## Matching a target elastic constant C33 within a set of crystals that contain bromine

The task is to find, among 12 crystals that contain bromine, a crystal with an elastic constant C33 of 59.7 GPa within 2.0 GPa. We calculate one candidate after another with r2SCAN, using the unnamed code. Earlier calculations give the formation energy of each candidate, as listed below.

\begin{tabular}{lr}
\hline
candidate & formation energy (eV/atom) \\
\hline
LiCuIBr (P3m1) & -1.04 \\
ThBrN (P4/nmm) & -2.30 \\
LiNbBr3 (P6\_3/mmc) & -1.05 \\
RbSn2AsBr2 (P-6m2) & -0.82 \\
PdSnBr6 (R-3) & -0.63 \\
SrNiBr6 (R-3m) & -1.16 \\
Na4LiBr5 (I4/mmm) & -1.87 \\
RbSr2AsBr2 (P-6m2) & -1.85 \\
K4BrCl3 (R-3m) & -2.20 \\
CoPtBr6 (R-3) & -0.52 \\
RbGe2AsBr2 (P-6m2) & -0.61 \\
LaSc2S4Br (P4/mmm) & -2.16 \\
\hline
\end{tabular}

The choice follows a trend from earlier results. In crystals that contain bromine, the elastic constant C33 is mostly higher when the formation energy is higher.

The search opens with LiCuIBr, which gives 40.3 GPa. Because the result is too low, we move to a higher formation energy and choose RbGe2AsBr2 (-0.61 eV/atom). Its result is 70.5 GPa. Drawing a straight line through the last two points, we find the target at a formation energy of roughly -0.76 eV/atom. We choose RbSn2AsBr2, whose formation energy of -0.82 eV/atom lies closest, and obtain 60.3 GPa. The result falls within the tolerance, so this is the crystal the search is after.